### A crystal with a given surface energy among films that contain antimony

Task: find which of 13 films that contain antimony has a surface energy of 0.821 J/m² within 0.010 J/m², calculating the surface energy with PET-OMAD-S+D3(BJ) in UPET 0.3.1 for one candidate at a time.

Earlier calculations give the mean nearest-neighbour distance of each candidate:

| candidate | crystal structure | film | mean nearest-neighbour distance (Å) |
|---|---|---|---|
| AlSb(110) | zinc blende | 19.6 Å | 2.631 |
| GaAlSb2(110) | I-42d | 17.4 Å | 2.620 |
| In5SbP4(11-20) | R3m | 4.2 Å | 2.521 |
| Al6SbAs3P2(10-10) | P31m | 18.1 Å | 2.392 |
| B3SbAs2(11-20) | P3m1 | 5.2 Å | 2.052 |
| Ga2BSbAs2(11-20) | P3m1 | 9.7 Å | 2.257 |
| Bi3SbTe4Se2(010) | Cm | 8.6 Å | 2.802 |
| GaInSbAs(11-20) | P3m1 | 10.7 Å | 2.521 |
| Al4SbAsP2(010) | Cm | 4.1 Å | 2.359 |
| Al2Ga4Sb3As3(010) | Cm | 12.5 Å | 2.486 |
| Ga4InSb5(11-20) | R3m | 4.4 Å | 2.620 |
| Al2SbP(11-20) | R3m | 14.4 Å | 2.413 |
| AlIn2SbAs2(100) | Imm2 | 6.5 Å | 2.573 |

Among films that contain antimony, a larger mean nearest-neighbour distance has mostly gone with a lower surface energy in earlier results, and the choice follows this.

Start with In5SbP4(11-20): 0.734 J/m². Too low, hence Al2Ga4Sb3As3(010), with mean nearest-neighbour distance 2.486 Å, which is smaller. It gives 0.820 J/m². The result meets 0.821 J/m² within the tolerance, and this crystal is the one looked for.